The search covers 13 crystals of four elements. Its aim is a band gap of 3.22 eV, within 0.10 eV. Each step is one calculation with LAK in VASP. Before these calculations, all structures were relaxed with PBEsol.

The mean atomic mass of each candidate is already known. The table lists it.

\begin{tabular}{lrr}
\hline
candidate & structure & mean atomic mass (u) \\
\hline
YAlInN3 & Amm2 & 45.45 \\
Sc2AlIn2N5 & R3m & 41.66 \\
WSiGe2O8 & P3 & 40.43 \\
LiMg2Co3O8 & R3m & 25.74 \\
AlGa6InN8 & Cm & 42.01 \\
NbGeSnC & P3m1 & 74.06 \\
Ti2TaWSi4 & Pmm2 & 71.61 \\
YSc2InN4 & I4/mmm & 43.71 \\
NaLaZr2O6 & P4/mmm & 44.03 \\
Ba2HfNbO6 & P4/mmm & 64.21 \\
ZrHf2NbO8 & Amm2 & 55.76 \\
LiBTeSe & Pmm2 & 56.08 \\
Sc2Al3InN6 & P31m & 30.81 \\
\hline
\end{tabular}

The choice of candidate follows a rule for crystals of four elements. In earlier results, a higher mean atomic mass mostly came with a smaller band gap.

The search starts with Ti2TaWSi4. The result is 0.00 eV. This is below the target. The next candidate should have a lower mean atomic mass. The choice is WSiGe2O8 (40.43 u), which gives 3.23 eV. This result meets the target of 3.22 eV. The search ends with this crystal.